To identify the biaxial strain in the (0001) plane giving a density of 4.87 g/cm³ (tolerance 0.01 g/cm³) for SiPbP2 (P3m1), we performed PBE+D3(BJ) calculations in Quantum ESPRESSO 7.5 at several settings. Runs are available at -1.6, -0.8, 0, +0.8 and +1.6 % and at no other settings.

A calculation at +0.8 % gives a value of 4.80 g/cm³.

The current value is too low. As stretching a crystal usually lowers its density, the appropriate next setting is 0 %, and this yields 4.87 g/cm³.

As this falls within the tolerance, the search stops, having taken two runs in total.